# Matching a wanted density within a set of crystals that contain gallium

Here we search 12 crystals that contain gallium for a density of 5.0 g/cm³, allowing 0.1 g/cm³. The calculations use PBEsol in Quantum ESPRESSO and treat one candidate at a time.

The table below lists the mean atomic mass of each candidate, which is already known.

| candidate | mean atomic mass (u) |
|---|---|
| Ga6Sb3AsP2 (P3m1) | 76.71 |
| GaAuRe2 (P4/mmm) | 159.78 |
| Ga3InO6 (Cm) | 42.00 |
| Ga2InSbAs2 (Imm2) | 87.64 |
| AlGaO3 (Pmn2_1) | 28.94 |
| AlGa2BN4 (Pm) | 29.16 |
| Ga3InP4 (P3m1) | 55.99 |
| Ga4AsN3 (P3m1) | 49.48 |
| VGa2 (P6/mmm) | 63.46 |
| GaBiSeO6 (P312) | 50.41 |
| AlGa2InO6 (P-3m1) | 37.72 |
| Ga3Bi2P (I-4m2) | 109.68 |

The choice is guided by what earlier results show for crystals that contain gallium. Within this group, a higher mean atomic mass mostly comes with a higher density.

1. We begin with Ga6Sb3AsP2, which gives 5.2 g/cm³.
2. That lies above the target, so we look for a lower mean atomic mass. The choice is VGa2, whose mean atomic mass is 63.46 u, and the result is 7.5 g/cm³.
3. The result for VGa2 moved away from the target, against the rule of thumb, so the mean atomic mass is not all that counts. We continue the search. We are above the target, and a crystal with a lower mean atomic mass comes next: AlGa2InO6, at 37.72 u. Its result is 5.9 g/cm³.
4. Since the value is too high, the next candidate should have a lower mean atomic mass. We take AlGaO3, with 28.94 u, which gives 3.4 g/cm³.
5. From a linear estimate based on the last two runs, the target should lie at a mean atomic mass near 34.56 u. The closest candidate left is AlGa2BN4, with 29.16 u. Its result is 5.0 g/cm³.

The result lies within the tolerance, which makes this the crystal sought. No further candidates need to be checked.